The aim here is to find the pressure that gives Mg3CdO4 (Cm) a lattice parameter b of 3.5478 Å, within 0.0030 Å. I ran the calculations with SevenNet-l3i5 in SevenNet 0.13.0. Runs can be done at 0, 2, 4 and 6 GPa and at no other setting.

I started at 4 GPa, which gave 3.5703 Å.

At this point the result was too high. It is known that pressure usually shortens the lattice parameters, and that told me which side to search on. The next setting was 6 GPa, with a result of 3.5490 Å. Since this lies within the tolerance, no further runs were needed. The search took two runs in total.